The band gap of crystals that contain yttrium and the search for a target value

Which of 8 crystals that contain yttrium has a band gap of 2.07 eV, within 0.10 eV? We calculated the band gap with r2SCAN in VASP 6.6.1, one candidate at a time. For each candidate, the formation energy is known from earlier calculations, as shown in the following table.

```json
[
  {"candidate": "La2YAlO6 (R-3)", "formation energy (eV/atom)": -3.6841},
  {"candidate": "YScB4N6 (Cm)", "formation energy (eV/atom)": -1.3283},
  {"candidate": "YAlIn2N4 (I-4m2)", "formation energy (eV/atom)": -0.6723},
  {"candidate": "YSc4BN6 (P2/m)", "formation energy (eV/atom)": -1.3997},
  {"candidate": "Y2AlGa3N6 (Cm)", "formation energy (eV/atom)": -1.0836},
  {"candidate": "LaY2Sc3O9 (Cm)", "formation energy (eV/atom)": -3.7656},
  {"candidate": "RbYSeO (Pmm2)", "formation energy (eV/atom)": -2.2140},
  {"candidate": "YAl2N3 (C2/c)", "formation energy (eV/atom)": -1.3997}
]
```

We guided the choice by a trend seen in earlier results for crystals that contain yttrium. Those with a higher formation energy mostly show a smaller band gap.

1. We began with YScB4N6, which gives 2.47 eV.
2. The value is too high. The next candidate, Y2AlGa3N6, has a higher formation energy of -1.0836 eV/atom and gives 2.07 eV.

The result is within the tolerance, so the search ends with this crystal after two runs.